We look for a density of 2.69 g/cm³, within 0.20 g/cm³, among 13 crystals that contain vanadium. Each candidate gets its own HSE06 calculation in VASP. The table lists the mean atomic mass of each candidate, which is already known:

| candidate | structure | mean atomic mass (u) |
|---|---|---|
| V2Zn2O7 | C2/m | 31 |
| MgVSe2 | C2/m | 58 |
| MgVSbO6 | Cm | 33 |
| V2GaInO8 | P-1 | 35 |
| MgNbVO6 | Cm | 29 |
| TaVBi2O8 | P2/c | 65 |
| LiVO3 | R-3 | 21 |
| MgVPO6 | Cm | 22 |
| YVO4 | I4_1/amd | 34 |
| TaVBi2O8 | I-4m2 | 65 |
| MgVS2 | C2/m | 35 |
| MgVO2 | C2/m | 27 |
| Li3VO4 | I-42m | 17 |

Earlier results for crystals that contain vanadium show that a higher mean atomic mass mostly goes with a higher density. This guides the choice among these candidates.

1. The search begins with MgVS2. The result is 3.42 g/cm³.
2. Too high. Next comes MgVO2, whose mean atomic mass is lower at 27 u. Its result is 4.63 g/cm³.
3. With MgVO2, the value went the wrong way. The mean atomic mass alone does not decide the outcome. We go on. Since the result is too high, the next choice is Li3VO4, with a lower mean atomic mass of 17 u. The calculation gives 2.67 g/cm³.

The result matches the target within the tolerance. The search ends with this crystal after three runs.